At which biaxial strain in the (0001) plane does WMoTeS3 (P3m1) reach a maximum zone-centre phonon frequency without LO shift of 441.8 cm⁻¹, within 2.0 cm⁻¹? We determine this by PBE+D3(BJ) calculations with VASP 6.6.1. The runs can only be carried out at the following settings: -3, -1.5, 0, +1.5 and +3 %.

At 0 %, the first calculation gives 450.9 cm⁻¹. The result lies above the target. Since one run gives no direction, we probe at −1.5 % and get 458.6 cm⁻¹.

A straight line through the last two runs reaches the target at about +1.8 %. The nearest available setting is +1.5 %, which gives 440.8 cm⁻¹. The result is within the tolerance, which completes the search. In total we made three runs.

The table below lists every run described above, in the order in which it was made.

| strain (%) | max. phonon at Γ, no LO shift (cm⁻¹) |
|---|---|
| 0 | 450.9 |
| −1.5 | 458.6 |
| 1.5 | 440.8 |